One at a time, 10 crystals of three elements are calculated with LDA in VASP 6.6.1 until one reaches a minimum direct gap of 0.5 eV, within 0.1 eV.

Earlier calculations provide these formation energies for the candidates:

| candidate | formation energy (eV/atom) |
|---|---|
| Tl2IBr (P4/mmm) | −0.852 |
| Mg6SeS5 (P3m1) | −1.467 |
| LaAlO3 (P-6m2) | −3.067 |
| LaYO3 (P3m1) | −3.858 |
| GaIn2P3 (P3m1) | −0.251 |
| SiGeO4 (I-4m2) | −2.493 |
| Ba2PCl (R-3m) | −1.787 |
| GaIn3O6 (R3) | −1.989 |
| ZnAl2O4 (spinel) | −3.049 |
| ZrTiC2 (P6_3mc) | −0.286 |

Among crystals of three elements, earlier results link a higher formation energy to a smaller minimum direct gap in most cases. The search uses this.

For LaAlO3, the first candidate, the minimum direct gap comes out as 2.2 eV. Above the target. Next is Ba2PCl, whose formation energy is higher at −1.787 eV/atom, giving 0.8 eV. By a linear estimate from the last two results, the target lies near a formation energy of −1.513 eV/atom. The closest candidate left is Mg6SeS5 (−1.467 eV/atom), which yields 2.7 eV. The value of Mg6SeS5 went the wrong way, so the formation energy does not settle the result on its own. The search continues. A higher formation energy should lower the result, so GaIn2P3 (−0.251 eV/atom) follows and gives 0.6 eV. That matches the target of 0.5 eV, so this is the crystal sought. The search ends after four runs.